Screening crystals of space group C2/c for a chosen band gap

Which of these 9 crystals of space group C2/c has a band gap of 1.09 eV, within 0.10 eV? To answer that, the candidates were calculated one at a time with PBEsol in ABINIT 10.8.3. Here is the formation energy of each candidate, taken from earlier calculations:

| candidate | formation energy (eV/atom) |
|---|---|
| YTaO4 | -3.36 |
| ScInSi2O7 | -2.78 |
| AlTlF4 | -2.97 |
| Y2ZrO5 | -3.56 |
| LuBiO4 | -2.03 |
| Al2Si2O7 | -2.96 |
| Ga2Si2O7 | -2.41 |
| NaSi | -0.01 |
| BaTiS4 | -1.35 |

A helpful pattern from earlier work on crystals of space group C2/c is that those with a higher formation energy mostly have a smaller band gap. We can use that to decide which candidate to try. Starting with Ga2Si2O7, the calculated band gap is 3.92 eV. Too high, so the next choice is a crystal whose formation energy is higher. That is BaTiS4, at -1.35 eV/atom, and it comes out at 1.25 eV. This is more than the target, which points toward a higher formation energy. NaSi, with -0.01 eV/atom, gives 1.12 eV. That is close enough to 1.09 eV, so the search stops with this crystal.